# Finding a crystal with a chosen maximum gap near the Fermi level among point defects in crystals that contain scandium

The question is which of 9 point defects in crystals that contain scandium has a maximum gap near the Fermi level of 0.52 eV, to within 0.03 eV. To answer it, we calculate the maximum gap near the Fermi level candidate by candidate, using rev-vdW-DF2 in VASP 6.6.1.

Each candidate's distance to the site's neighbours is known from earlier calculations, as shown in this table:

```
candidate   crystal structure                      defect  mean distance to neighbours (Å)
ScGeBiTe4                 R3m  Ti-doped, cell of 28 atoms                            2.876
ScHO2                  Cmc2_1                       25% N                            1.040
ScGeSbTe4                 R3m  Li-doped, cell of 28 atoms                            2.929
ScSnSbTe4                 R3m   I-doped, cell of 28 atoms                            3.268
ScAlSe3                  P3m1  Sn-doped, cell of 35 atoms                            2.731
Sc4GeTe7                P-3m1  Sb-doped, cell of 36 atoms                            2.969
Sc2Ge2S5                P-3m1  As-doped, cell of 36 atoms                            2.707
ScGe2SbSe5               P3m1                    12.5% Ga                            2.834
ScGe2SbTe5               P3m1                    12.5% Tl                            3.155
```

Earlier results for point defects in crystals that contain scandium show that those with a larger distance to the site's neighbours mostly have a smaller maximum gap near the Fermi level. We use this to guide our choice. We start with ScHO2 with 25% N. Its maximum gap near the Fermi level comes out as 3.31 eV. The value is above the target. We move to a larger distance to the site's neighbours and pick Sb-doped Sc4GeTe7, with 2.969 Å, which gives 0.24 eV. A linear estimate based on the last two results points to a distance to the site's neighbours of about 2.793 Å. We pick ScGe2SbSe5 with 12.5% Ga, whose distance to the site's neighbours of 2.834 Å is nearest among the remaining crystals, and get 0.42 eV. Too low. So we look for a smaller distance to the site's neighbours and choose Sn-doped ScAlSe3, at 2.731 Å. Its result is 1.05 eV. This search ends without finding the crystal we wanted. According to the results so far and the rule we used to choose candidates, its distance to the site's neighbours should lie between 2.731 Å and 2.834 Å. None of the untried candidates has a distance to the site's neighbours in that range. Over all four runs, the closest result was the one for ScGe2SbSe5 with 12.5% Ga, at 0.42 eV.